In6SbAs2P3 (P-4m2): finding the pressure that gives the wanted change in volume per atom

To find the pressure at which the change in volume per atom of In6SbAs2P3 (P-4m2) comes to -5.846 % (within 0.400 %), I ran PBEsol calculations in VASP. Runs were only possible at 2, 4, 6 and 8 GPa, so the answer is limited to those points.

At 2 GPa, the first calculation comes out at -3.152 %. With the first run at the end of the range already too high, the search could only move one way. Running 6 GPa gave -8.200 %. From a linear estimate through the last two runs, the target should be near 4.1 GPa. The closest available setting, 4 GPa, gives -5.922 %. That matches -5.846 % within tolerance, so the search is done.